# Pressure and the lattice parameter c of W3MoSi8 (C2/m)

Calculations with PBEsol, performed in VASP 6.6.1, are used to determine the pressure at which W3MoSi8 (C2/m) attains a lattice parameter c of 8.4247 Å, within 0.0050 Å. No settings other than 0, 2.5, 5 and 10 GPa are accessible to calculation.

The first run, at 5 GPa, gives 8.3983 Å.

At this stage the result was too low. It is known that pressure usually shortens the lattice parameters. Accordingly, the search moved to 0 GPa, where the calculated value was 8.4502 Å.

A linear estimate from the last two runs places the target near 2.5 GPa. The closest available setting is 2.5 GPa, which gives 8.4236 Å.

This satisfies the tolerance. In total the search comprised three runs.